Using PBE in Quantum ESPRESSO, we calculate the density of 10 crystals of space group Cm one at a time until one reaches 4.4 g/cm³, within 0.2 g/cm³.

Our starting point is the mean atomic mass of each candidate, listed below.

```
candidate   mean atomic mass (u)
Mg4CdO5                       29
Zr3Hf3CN5                     74
Ti8Si5Ge3                     46
TaNb5W6                      146
In2B2SbN3                     52
Ti2Al3Cu                      40
In8SbAsP6                     81
MgZn4CdO6                     41
Ba2Ti2N3F3                    47
Cd8Te3Se5                    105
```

Among crystals of space group Cm, a higher mean atomic mass mostly goes with a higher density, according to earlier results. This guides our next pick.

The first candidate is Cd8Te3Se5. It gives 5.4 g/cm³. That is too high, so we turn to a crystal with a lower mean atomic mass: In8SbAsP6, with 81 u. It gives 4.8 g/cm³. A linear estimate from the last two results points to a mean atomic mass of about 65 u. We take Zr3Hf3CN5, at 74 u the closest remaining candidate, and obtain 10.2 g/cm³. The value for Zr3Hf3CN5 departs from the target, against expectation. We keep in mind that the mean atomic mass is only a guide, and go on. Since the value lies above the target, we move to a lower mean atomic mass and take Mg4CdO5, at 29 u. It yields 3.7 g/cm³. Linear estimate: a mean atomic mass of about 34 u. Among the remaining crystals, Ti2Al3Cu (40 u) comes nearest, and its result is 4.3 g/cm³. Ti2Al3Cu gives 4.3 g/cm³, which meets the target of 4.4 g/cm³.